The question was which biaxial strain in the (0001) plane brings the band gap of W4Se5S3 (P3m1) to 1.116 eV, give or take 0.008 eV. I answered it with HSE06@PBE runs in GPAW. Before these runs, the structures were relaxed with a different method, PBE+D3(BJ). The calculations can only be done at -3, -1.5, 0, +1.5 and +3 %, so those are the values to pick from.

I began with a run at 0 %. It came out at 1.133 eV. That was above the target, and one run can't show the direction. A second run at +1.5 % gave 1.112 eV.

This lies within the tolerance of the target. The search took two runs. Interpolating between runs, exactly 1.116 eV would be reached at about +1.21 %.